Searching among crystals that contain carbon for a crystal with a chosen elastic constant C12

Using Quantum ESPRESSO 7.5 with PBEsol, the workflow calculates the elastic constant C12 of 14 crystals that contain carbon one by one until it finds a value of 169.02 GPa, within 8.00 GPa.

The following table gives the formation energy of the candidates, taken from calculations made earlier.

| candidate | structure | formation energy (eV/atom) |
|---|---|---|
| Si3SnC4 | P-43m | 0.07 |
| Zr2TaC2N | P-3m1 | -1.25 |
| Hf2CN4 | P-3m1 | -1.25 |
| TaC | zinc blende | -0.06 |
| Mg3GaC | Pm-3m | 0.14 |
| Li2CN2 | I4/mmm | -0.72 |
| HfTa3C4 | P4/mmm | -0.77 |
| B2SeC | I-42d | 0.03 |
| GeSiC2 | R3m | 0.06 |
| Ti2AsC | R-3m | -0.89 |
| Ti2VCN2 | I4/mmm | -1.46 |
| HfTaC2 | P4/mmm | -0.88 |
| HfNbCN | P4/mmm | -1.27 |
| Si4SnC5 | I-4 | -0.04 |

For crystals that contain carbon, a higher formation energy has mostly been found together with a lower elastic constant C12 in earlier results. The search uses this to decide which candidate to calculate next.

Beginning with GeSiC2, the workflow obtains an elastic constant C12 of 75.62 GPa. Since the result lies below the target, a crystal with a lower formation energy is taken next: Li2CN2, at -0.72 eV/atom, which gives 31.56 GPa. Here the rule of thumb fails: Li2CN2 moves the result away from the target, showing that the formation energy alone does not determine it. The workflow continues with another candidate. Since the result lies below the target, a crystal with a lower formation energy is taken next: Ti2VCN2, at -1.46 eV/atom, which gives 229.70 GPa. This is too high, so the next candidate should have a higher formation energy. The choice is Ti2AsC, whose formation energy is -0.89 eV/atom, and it gives 174.89 GPa. With this value the crystal meets the requirement, and no further candidates need to be calculated.